Target: a minimum direct gap of 0.779 eV, within 0.100 eV, among 13 crystals of space group P3m1. Calculations run one candidate at a time, with r2SCAN in VASP 6.6.1. The crystal structures had been relaxed with PBEsol before these calculations.

Candidates with their known mean atomic mass:

| candidate | mean atomic mass (u) |
|---|---|
| B2PN | 17 |
| KAgB2H8 | 15 |
| Al3Sb2As | 67 |
| MgBeO2 | 16 |
| GeSiC2 | 31 |
| La3ScO6 | 56 |
| Y2Sc3InN6 | 43 |
| In3AsP2 | 80 |
| Si2Ge3Sn | 65 |
| Ga2InP3 | 58 |
| CdZnS2 | 60 |
| Al5InP6 | 36 |
| ZrHfTiO6 | 46 |

Guide for the choice: in earlier results for crystals of space group P3m1, mean atomic mass and minimum direct gap mostly move in opposite directions, a higher mean atomic mass with a smaller minimum direct gap.

First candidate: La3ScO6, with a minimum direct gap of 3.929 eV. Since the value is too high, In3AsP2 is tried next for its higher mean atomic mass of 80 u. It gives 0.672 eV. That is below the target, so the next candidate should have a lower mean atomic mass: Al3Sb2As, whose mean atomic mass is 67 u. It gives 0.834 eV. Close enough to 0.779 eV, so this crystal is the one looked for.